Calculations with OFR2 in VASP 6.6.1 were used to find the pressure at which Ti3VN4 (Pm-3m) has a mean nearest-neighbour distance of 2.078 Å, within 0.001 Å. The calculations are limited to 0, 2.5, 5 and 10 GPa.

The initial run at 0 GPa resulted in 2.100 Å. So far the result is too high. It is known that pressure usually brings the atoms closer together. The search therefore moves to 2.5 GPa. There the value is 2.094 Å. From the last two runs, a linear estimate puts the target at about 9.2 GPa. The run at the nearest setting, 10 GPa, yielded 2.078 Å. This lies within the tolerance of the target value. No further runs are needed.